The question is this. At what strain along [010] under uniaxial stress does the uniaxial stress of AlGa3AsP3 (Cm) reach 3.73 GPa, within 0.40 GPa? We answer it with PBEsol calculations in Quantum ESPRESSO 7.5. Calculations can be run at -3, -1.5, +1.5 and +3 %, and at no other setting.

To begin, we take −3 %. This yields −4.10 GPa.
The current value is too low. It is known that more stretching needs more tensile stress. This points towards −1.5 %, which gives −1.98 GPa.
A linear estimate from the last two points puts the target near +2.5 %. We run at +3 %, the closest setting on offer, and get 3.59 GPa.
This is within the tolerance, so the search ends.